The goal was to identify which of 12 crystals of space group P3m1 that contain carbon has an elastic constant C12 of 123.56 GPa to within 3.00 GPa. For this purpose, the elastic constant C12 was calculated with PBEsol in VASP, one candidate after another.

Values of the formation energy for all candidates are available from earlier calculations and are listed below.

| candidate | formation energy (eV/atom) |
|---|---|
| Ta2NbVC2 | -0.56 |
| Si2PbC3 | 0.53 |
| HfWC | -0.47 |
| ZrHfAsC | -0.88 |
| NbVC | -0.49 |
| NbCrC | -0.28 |
| HfTi2CN2 | -1.62 |
| Si3SnC4 | 0.11 |
| Ta2VWC2 | -0.48 |
| Si3PbC4 | 0.36 |
| Si3GeC4 | -0.10 |
| WSi3C4 | 0.02 |

Earlier results for crystals of space group P3m1 that contain carbon link a higher formation energy to a lower elastic constant C12 in most cases, and this tendency served as a guide in choosing among them.

The first candidate, Ta2NbVC2, gives an elastic constant C12 of 149.62 GPa. The value exceeds the target, and we therefore selected Si3GeC4, whose formation energy of -0.10 eV/atom is higher. Its calculation gives 109.30 GPa. A straight line through the last two results puts the target at a formation energy of about -0.26 eV/atom. Of those left, NbCrC comes nearest (-0.28 eV/atom), and it gives 123.38 GPa. This crystal is therefore the one sought, and the search ended after three runs.